Problem: which of the 16 crystals of two elements has a band gap of 2.388 eV, to within 0.200 eV? The band gap is calculated with G0W0@PBEsol in VASP 6.6.1, one candidate at a time. The geometries used here come from relaxations with LDA. For every candidate the mean atomic mass is known in advance:

| candidate | mean atomic mass (u) |
|---|---|
| ZrO2 (I4_1/amd) | 41 |
| TiO2 (I4/mmm) | 27 |
| SiC (P6_3mc) | 20 |
| CdSe (zinc blende) | 96 |
| GeO2 (P3_221) | 35 |
| SiO2 (P3_121) | 20 |
| GaP (wurtzite) | 50 |
| TiO2 (I4_1/amd) | 27 |
| GeO2 (Fd-3m) | 35 |
| GaP (zinc blende) | 50 |
| RuSi (zinc blende) | 65 |
| Cu2O (Pn-3m) | 48 |
| SiGe (zinc blende) | 50 |
| HfO2 (I4_1/amd) | 70 |
| NiAs2 (C2/c) | 70 |
| AlAs (wurtzite) | 51 |

Earlier results suggest that, for crystals of two elements, a higher mean atomic mass usually comes with a smaller band gap, so we choose accordingly.

The first candidate is NiAs2. Its band gap comes out at 0.472 eV. The result is too low, so a crystal with a lower mean atomic mass comes next: AlAs, with a mean atomic mass of 51 u. It gives 2.327 eV. The target of 2.388 eV is met by AlAs (2.327 eV), after two runs.